**Searching crystals that contain bromine for a given formation energy**

Among 9 crystals that contain bromine, we seek a formation energy of -1.1540 eV/atom, allowing a deviation of 0.0400 eV/atom. Calculations with PBE in VASP 6.6.1 proceed one candidate at a time. Previous calculations provide the mean nearest-neighbour distance of all candidates, and the following table summarizes them.

| candidate | mean nearest-neighbour distance (Å) |
|---|---|
| Cu3I2Br (Cm) | 2.56 |
| KGaBr3 (R3c) | 2.87 |
| Ce3GaBr3 (Pm-3m) | 3.01 |
| Ba3CaBr8 (Pm-3m) | 3.23 |
| DyBi2BrO4 (P4/mmm) | 2.43 |
| K2CuBr2Cl (P3m1) | 2.96 |
| Cs4NbTlBr12 (R-3m) | 2.90 |
| Cs2Ba2Br3Cl3 (P-4m2) | 3.27 |
| CsSnBr2Cl (P4/mmm) | 3.12 |

The choice of the next candidate follows a trend seen in earlier results for crystals that contain bromine: a larger mean nearest-neighbour distance mostly comes with a lower formation energy.

1. A first calculation, for K2CuBr2Cl, returns -1.2364 eV/atom.
2. The value lies below the target. We therefore choose KGaBr3, with a smaller mean nearest-neighbour distance of 2.87 Å, and obtain -1.1698 eV/atom.

This is the crystal the search looks for, and the search ends after two runs.